**Finding the share of Ti replaced by Ta that gives TiGe2 (Fddd) a chosen lattice parameter b**

Question: at which share of Ti replaced by Ta does the lattice parameter b of TiGe2 (Fddd) reach 8.569 Å, within 0.002 Å? Calculations with SevenNet-0 in SevenNet answer it. Runs are possible only at the following settings: 0, 8.33, 12.5 and 25 %.

At 12.5 % the first run gives 8.582 Å.

Too high. With one run the direction is unknown, so a second run is made at 25 %. It gives 8.603 Å.

The last two runs give a linear estimate of about 4.8 %. At 8.33 %, the nearest available setting, the result is 8.581 Å.

Not far enough yet. At 0 %, further in the same direction, the result is 8.569 Å.

The target 8.569 Å is met within the tolerance, and the search ends.